Using VASP at the PBEsol level, I search for the strain along [010] under uniaxial stress that brings the volume per atom of Mn3Cd3O8 (C2/m) to 12.020 Å³, with a tolerance of 0.009 Å³. For this question I was limited to -0.75, 0, +0.75 and +1.5 %.

The initial run at +0.75 % gives a value of 12.002 Å³.

At this point my result was too low. It is known that stretching a crystal usually gives it more volume, so the next setting I chose was +1.5 %, and it yielded 12.045 Å³.

No setting met the target. The target of 12.020 Å³ lies between the results for +0.75 % and +1.5 %, which are neighbouring settings, but neither result is within the tolerance. The closest is +0.75 %, with 12.002 Å³. A linear interpolation between the two suggests the target would be reached at about +1.06 %.